### Tuning the volume per atom of RbPb2I5 (I4/mcm) by biaxial strain in the (110) plane

A series of PBEsol calculations in Quantum ESPRESSO 7.5 was undertaken to establish the biaxial strain in the (110) plane at which the volume per atom of RbPb2I5 (I4/mcm) lies within 0.1 Å³ of 38.8 Å³. Only the settings 0, +0.75, +1.5 and +2.25 % are open to calculation in the present work.

The initial run was made at 0 % and produced 37.9 Å³.
Because stretching a crystal usually gives it more volume, a value that is too low indicates which side of the range to pursue. The run at +1.5 % was chosen on that basis and yields 38.8 Å³.
This value agrees with the target of 38.8 Å³ within the tolerance, and the search ends here.